The goal is to find the biaxial strain in the (0001) plane that gives ScInN2 (R-3m) a density of 6.682 g/cm³, within 0.010 g/cm³. Calculations with PBEsol in the unnamed plane-wave code are used for this. The set of possible settings is -1, 0, +1 and +2 %, and no others can be run.

A first run is made at 0 %. It gives 6.584 g/cm³.

So far the result is too low. Since stretching a crystal usually lowers its density, the next setting should be -1 %. The run with -1 % gives 6.681 g/cm³. This value is close enough to 6.682 g/cm³. No further runs are needed.